## A search over the biaxial strain in the (0001) plane for a target c-axis lattice thermal conductivity at 300 K of ZnBeTeSe (P3m1)

We seek the biaxial strain in the (0001) plane at which ZnBeTeSe (P3m1) has a c-axis lattice thermal conductivity at 300 K of 17.2 W/(m K). A deviation of 0.1 W/(m K) is accepted. The c-axis lattice thermal conductivity at 300 K is calculated with PET-MAD-S 1.6, using UPET. Calculations are available only at the following settings: -1.5, -0.75, 0, +0.75 and +1.5 %.

At −0.75 %, the starting point, the value is 17.7 W/(m K). The result lies too high. A single run cannot tell us the direction. A second run at −1.5 % gives 18.3 W/(m K). A straight line through the last two runs reaches the target at about −0.13 %. The nearest available setting is 0 %. It gives 17.2 W/(m K). With 17.2 W/(m K) at 0 %, the target is met. The search is finished after three runs.

For reference, the runs are listed below in the order in which they were made.

| strain (%) | c-axis lattice thermal conductivity at 300 K (W/(m K)) |
|---|---|
| −0.75 | 17.7 |
| −1.5 | 18.3 |
| 0 | 17.2 |